A crystal with a band gap of 0.839 eV within 0.060 eV is sought among 10 crystals of space group Imm2. The calculations, performed one candidate at a time, employ B3LYP in VASP. Structural relaxation preceded the present calculations and was carried out with r2SCAN. The following table gives the known mean atomic mass for all candidates.

```json
[
  {"candidate": "In4Cu4SeS7", "mean atomic mass (u)": 64},
  {"candidate": "AlIn2As3", "mean atomic mass (u)": 80},
  {"candidate": "In4Cu4Se7S", "mean atomic mass (u)": 81},
  {"candidate": "AlIn2Sb3", "mean atomic mass (u)": 104},
  {"candidate": "In4Cu4Se5S3", "mean atomic mass (u)": 75},
  {"candidate": "Hg3TeSeS", "mean atomic mass (u)": 140},
  {"candidate": "Cd3TeSeS", "mean atomic mass (u)": 96},
  {"candidate": "AlIn2P3", "mean atomic mass (u)": 58},
  {"candidate": "Ga3As2P", "mean atomic mass (u)": 65},
  {"candidate": "Al3As2P", "mean atomic mass (u)": 44}
]
```

Earlier results for crystals of space group Imm2 show that those with a higher mean atomic mass mostly have a smaller band gap. This tendency guides the choice of candidates. We begin with Al3As2P, for which the band gap comes out as 2.778 eV. The result being too high, the search proceeds to Cd3TeSeS, whose mean atomic mass of 96 u is higher. It returns 1.647 eV. From a straight line through the last two results, a mean atomic mass of about 133 u is expected to meet the target. The remaining candidate nearest to this is Hg3TeSeS, at 140 u, giving 0.363 eV. With the result too low, AlIn2Sb3 is selected for its lower mean atomic mass (104 u). Its calculated value is 1.028 eV. We report a negative outcome for this search. The available results, together with the rule used to guide it, place the mean atomic mass of the wanted crystal between 104 u and 140 u. No candidate that remains untested falls in this window. Among the crystals evaluated, AlIn2Sb3 came closest, with 1.028 eV.